Identification of a crystal of prescribed band gap among crystals of space group Imm2

A band gap of 3.89 eV, to within 0.20 eV, is sought among 12 crystals of space group Imm2. One candidate at a time is calculated with PBEsol in VASP. For each candidate, the mean atomic mass is available in advance, as shown below.

| candidate | mean atomic mass (u) |
|---|---|
| MgSe | 51.64 |
| ReSb | 153.99 |
| GaAs | 72.32 |
| GaSb | 95.74 |
| MgS | 28.18 |
| NbAs | 83.91 |
| InP | 72.90 |
| BP | 20.89 |
| Sr2Sb3P | 95.25 |
| RbBr | 82.69 |
| AlAs | 50.95 |
| NaH | 12.00 |

In earlier results for crystals of space group Imm2, the mean atomic mass and the band gap mostly change in opposite directions: a higher mean atomic mass is accompanied by a smaller band gap. The choice of candidates follows this trend.

The first crystal calculated is InP, with a band gap of 0.49 eV.

As the value lies below the target, NaH is selected, having a lower mean atomic mass of 12.00 u. It gives 3.83 eV.

The crystal looked for is thus identified, its result matching the target of 3.89 eV.